The volume per atom of CaS (rock salt) as a function of share of Ca replaced by Sr

The goal is a volume per atom of 25.8 Å³ for CaS (rock salt), within 0.2 Å³. We vary the share of Ca replaced by Sr and calculate with PBEsol in VASP. Calculations are available only at 0, 25, 50, 75 and 100 %.

A first run at 50 % yields 24.7 Å³. Too low so far. With one run, the way is unclear. We test 0 %, which gives 22.4 Å³. The last two runs suggest, by a straight line, about 74 %. The closest setting we can use is 75 %. It yields 25.7 Å³. The tolerance is met, and the search ends here.